Status of the search among crystals that contain zinc for a wanted shear modulus

I have 9 crystals that contain zinc to choose from, and I want one with a shear modulus of 20 GPa within 2 GPa. I compute the shear modulus for one candidate at a time, with LDA in VASP. I start from earlier calculations, which give the volume per atom for every candidate:

| candidate | structure | volume per atom (Å³) |
|---|---|---|
| ScZnAlO4 | R3m | 10.5 |
| LiZnP | half-Heusler | 14.7 |
| LiZnN | P-43m | 9.6 |
| ZnCd3Te4 | P-43m | 31.5 |
| Zn4TeSe2S | Amm2 | 22.2 |
| Li3Zn | Fm-3m | 14.8 |
| ZnAl2Se2S2 | Cmm2 | 21.2 |
| MgZn2CdO4 | P-4m2 | 12.4 |
| Zn2C | antifluorite | 10.9 |

For crystals that contain zinc, the shear modulus is mostly lower where the volume per atom is larger, according to earlier results. This guided my choice.

The first candidate is LiZnP, with a shear modulus of 59 GPa.

The value is above the target. I therefore chose Zn4TeSe2S, with its larger volume per atom of 22.2 Å³, and got 30 GPa.

Above target, so the next candidate is ZnCd3Te4, with a larger volume per atom of 31.5 Å³. It gives 17 GPa.

After three runs, I have not found the crystal I was looking for. From the results so far and the rule behind the search, it should have a volume per atom between 22.2 Å³ and 31.5 Å³, but none of the candidates I have not yet tried falls in that range. The closest result was that of ZnCd3Te4, at 17 GPa.